Candidates: 11 crystals that contain tungsten. Target effective hole mass 0.84 mₑ ± 0.02 mₑ. One calculation per candidate, LDA, PySCF 2.15.1. Geometry from a prior relaxation with PBE+D3(BJ).

Minimum direct gap for each candidate, from earlier calculations:

| candidate | structure | minimum direct gap (eV) |
|---|---|---|
| WMo3S8 | P-6m2 | 1.5 |
| WMo3TeS7 | P3m1 | 1.2 |
| WMoS4 | Pm | 1.6 |
| WSe2 | P6_3/mmc | 1.6 |
| WMoS4 | P-6m2 | 1.5 |
| WMoSe4 | P-6m2 | 1.3 |
| W2Mo2TeSe7 | P3m1 | 1.0 |
| WMo3S8 | Pmm2 | 1.4 |
| WSeS | P-3m1 | 1.8 |
| WMoSe2S2 | P3m1 | 1.4 |
| Cu2WSe2S2 | P2 | 1.5 |

Previous results for crystals that contain tungsten: larger minimum direct gap, mostly smaller effective hole mass. Used to order the candidates. Began with WMo3TeS7, which gives 1.03 mₑ. Above target, so larger minimum direct gap next: WMo3S8 (P-6m2), minimum direct gap 1.5 eV, gives 0.72 mₑ. To bring the result up, WMoSe4 is calculated next, with a smaller minimum direct gap of 1.3 eV. It gives 0.83 mₑ. Accepted as the crystal looked for. Total: three runs.